Density of Ba3C (P6_3/mcm) as a function of biaxial strain in the (0001) plane

The aim is to find the biaxial strain in the (0001) plane at which Ba3C (P6_3/mcm) has a density of 3.577 g/cm³ within 0.007 g/cm³, using PBE calculations in VASP 6.6.1. Runs are available only at -1, -0.5, 0, +0.5 and +1 %.

Run 1 at -1 %: 3.718 g/cm³. The current value is too high, and stretching a crystal usually lowers its density. This points to 0 % as the next setting. It gives 3.643 g/cm³. A linear estimate from the last two runs puts the target near +0.88 %. The closest setting available is +1 %, and it yields 3.576 g/cm³. This is within the tolerance, and the search ends.